Among 12 crystals of space group Cm, I looked for one with an effective hole mass of 0.9 mₑ, within 0.1 mₑ, calculating the effective hole mass with PBEsol in SIESTA for one candidate at a time. The following table gives the minimum direct gap of the candidates, taken from earlier calculations.

| candidate | minimum direct gap (eV) |
|---|---|
| Sc2AsN | 1.13 |
| NbVWO8 | 1.72 |
| SiGe3Sn2N8 | 0.84 |
| Y2SiGeO7 | 4.35 |
| Mg6Te3SeS2 | 2.10 |
| Zn3CdO4 | 0.40 |
| Zn6Te3SeS2 | 1.03 |
| Sr2ZrHfO6 | 3.84 |
| ScAl2N3 | 3.05 |
| TaVMoO8 | 1.45 |
| ZnPbS2 | 1.55 |
| Sc2GaInO6 | 3.45 |

The search was guided by a trend seen in earlier results for crystals of space group Cm, namely that a larger minimum direct gap mostly comes with a larger effective hole mass. The search began with Sc2GaInO6, which gave 2.2 mₑ. Since this exceeds the target, I turned to a crystal with a smaller minimum direct gap, namely TaVMoO8 (1.45 eV), and obtained 2.2 mₑ. That is too high, so I took a crystal with a smaller minimum direct gap next: Zn3CdO4, with a minimum direct gap of 0.40 eV. It gave 0.3 mₑ. From a linear estimate through the last two results, a minimum direct gap of about 0.73 eV would be needed. The nearest candidate left was SiGe3Sn2N8, at 0.84 eV, giving 0.8 mₑ. This is the crystal I was looking for, so the search ends here.